ZnO (zinc blende): setting strain normal to the plane by biaxial strain in the (001) plane

Target for ZnO (zinc blende): strain normal to the plane of 2.949 %, tolerance 0.300 %. The setting varied is biaxial strain in the (001) plane. Calculations use WC in GPAW 26.7.0. The available settings are -2, -1, +1 and +2 %, and no others can be run.

Starting at -1 %: 1.529 %.

Current result: too low. Because a crystal that is stretched in a plane usually gets thinner across it, -2 % is the setting to try next. The run gives 3.016 %.

This is within tolerance of the target, so the search ends.

An interpolation puts exactly 2.949 % at roughly -1.95 %.